# Finding the biaxial strain in the (0001) plane that sets the Fermi velocity of AuPd (R-3m)

We wish to know the biaxial strain in the (0001) plane at which the Fermi velocity of AuPd (R-3m) comes to 5.339 ×10⁵ m/s, give or take 0.010 ×10⁵ m/s. Calculations with PBE, carried out in FLEUR MaX-R8.1, will settle the question. All geometries were taken from earlier relaxations with PBEsol. Only the settings -0.5, 0, +0.5 and +1 % can be computed. Intermediate values are not available.

Starting at 0 %, the result is 5.241 ×10⁵ m/s. Too low so far. To learn which way the value moves, we add a run at +0.5 %, which yields 5.147 ×10⁵ m/s. Drawing a straight line through the two most recent results, we expect the target near -0.52 %. We therefore run at -0.5 %, the closest setting to hand, and obtain 5.345 ×10⁵ m/s. We are within the tolerance, so the search is complete.

The table that follows lists each run in turn, in the order in which it was made.

| strain (%) | mean Fermi velocity (×10⁵ m/s) |
|---|---|
| 0 | 5.241 |
| 0.5 | 5.147 |
| -0.5 | 5.345 |